Calculations with PBEsol in VASP were used to find the pressure that brought the volume per atom of LaAl2 (cubic Laves) to 20.34 Å³, within 0.08 Å³. Only the settings 0, 1.5, 3, 4.5 and 6 GPa were available for runs.

Started at 0 GPa. Result: 21.83 Å³. So far the result was too high. It is known that pressure lowers the volume per atom. On that basis 3 GPa was chosen next. It gave 21.00 Å³.

From a straight line through the last two points, the target lay at about 5.4 GPa. At 6 GPa, the nearest available setting, the result was 20.29 Å³. The search ended here, since the result was inside the tolerance. Total: three runs.